Films with (11-20) faces: search by surface energy

Among 9 films with (11-20) faces, one with a surface energy of 0.90 J/m² (tolerance 0.02 J/m²) is wanted. Candidates are calculated singly with PBE+D3(BJ) in SIESTA 5.4.2. Previous calculations provide the mean nearest-neighbour distance of every candidate, as listed below.

```
candidate       crystal structure    film  mean nearest-neighbour distance (Å)
GaInSb2(11-20)               P3m1   6.7 Å                                 2.73
LuCuIN(11-20)                P3m1   3.7 Å                                 2.07
ZnCdO2(11-20)                 R3m  10.1 Å                                 2.00
ZnCdTe2(11-20)                R3m   6.8 Å                                 2.69
HgCdTe2(11-20)                R3m   9.2 Å                                 2.80
Ba2SO(11-20)                 R-3m   4.1 Å                                 2.58
ZnSe(11-20)              wurtzite  11.9 Å                                 2.45
Al2PN(11-20)                  R3m   6.9 Å                                 1.99
RbLaCl4(11-20)               R-3m  10.2 Å                                 2.88
```

Previous results for films with (11-20) faces show mean nearest-neighbour distance and surface energy moving in opposite directions in most cases, with a larger mean nearest-neighbour distance usually paired with a lower surface energy. This guides the selection.

The first candidate is GaInSb2(11-20), with a surface energy of 0.54 J/m².

Since the value is too low, we choose LuCuIN(11-20), whose mean nearest-neighbour distance is smaller at 2.07 Å. The result is 0.89 J/m².

The search therefore ends here, with this crystal as the one sought.